## Search among crystals of three elements by effective hole mass

Calculations with PBE+D3(BJ) in GPAW, done for one candidate at a time, are used to find which of 10 crystals of three elements has an effective hole mass of 2.4 mₑ, within 0.1 mₑ. All calculations use structures relaxed beforehand with PBEsol.

Known values of band gap, from earlier calculations, are collected in the table below for all candidates.

| candidate | structure | band gap (eV) |
|---|---|---|
| Na5Li3F8 | I4/mmm | 6.93 |
| LiCu3O2 | R-3m | 1.27 |
| Cu3AgO2 | R-3m | 0.73 |
| Al3AsP2 | Imm2 | 1.46 |
| Ga5As2P3 | Cm | 1.33 |
| Ga3AsP2 | Imm2 | 1.43 |
| Al5As2P3 | Cm | 1.43 |
| Al2SbAs | Pmn2_1 | 0.87 |
| CsAgO | I4/mmm | 1.52 |
| In3AsP2 | Imm2 | 0.30 |

Earlier results for crystals of three elements show that those with a larger band gap mostly also have a larger effective hole mass. This guides the choice of candidates. The search begins with Ga5As2P3, which gives 0.2 mₑ. The next candidate, Na5Li3F8, has a larger band gap (6.93 eV), as the last result was too low. It gives 2.4 mₑ. With this crystal found, the search is complete after two runs.